Target: an electron affinity of 2.2 eV, within 0.1 eV, among 15 films with (11-20) faces. Each candidate is calculated in turn with PBEsol+D3(BJ) in GPAW. Structures were relaxed beforehand with PBEsol, not with the method used here.

Values of band gap from earlier calculations are given for each candidate in the table below.

| candidate | crystal structure | film | band gap (eV) |
|---|---|---|---|
| TlAgSe2(11-20) | R3m | 4.3 Å | 1.027 |
| MgZn2SeS2(11-20) | P3m1 | 7.8 Å | 2.487 |
| Ge3Sn(11-20) | P3m1 | 8.3 Å, H-capped | 1.112 |
| Ga2PN(11-20) | P3m1 | 7.0 Å | 1.118 |
| Li2BrF(11-20) | – | 8 Å, F at the surface | 4.875 |
| LiBr(11-20) | – | 8 Å, Br at the surface | 5.044 |
| In20Sb2As3P15(11-20) | – | 10 Å, Sb at the surface | 0.921 |
| Li2IBr(11-20) | – | 8 Å, I at the surface | 4.551 |
| Si3SnC4(11-20) | P3m1 | 8.0 Å | 0.290 |
| AlAs(11-20) | wurtzite | 10.0 Å | 1.526 |
| Ga2AsN(11-20) | P3m1 | 5.4 Å | 0.556 |
| AgBiPI(11-20) | R3m | 4.1 Å | 0.705 |
| GaInP2(11-20) | P3m1 | 6.0 Å | 1.067 |
| Mg4AlSb(11-20) | R-3m | 4.7 Å | 0.401 |
| In2SbP(11-20) | R3m | 8.8 Å | 0.988 |

Previous results for films with (11-20) faces indicate that a larger band gap mostly comes with a smaller electron affinity. Candidates were chosen with this in mind. For Ge3Sn(11-20), taken first, the electron affinity is 3.5 eV. The value lies above the target. A larger band gap is therefore sought, and MgZn2SeS2(11-20), at 2.487 eV, gives 3.6 eV. For MgZn2SeS2(11-20), the result went the wrong way, contrary to expectation from the band gap. Other factors evidently play a part. The search is continued. Since the last value exceeds the target, a candidate with a larger band gap is chosen. LiBr(11-20) (5.044 eV) gives 2.2 eV. This crystal is the one sought, and the search ends.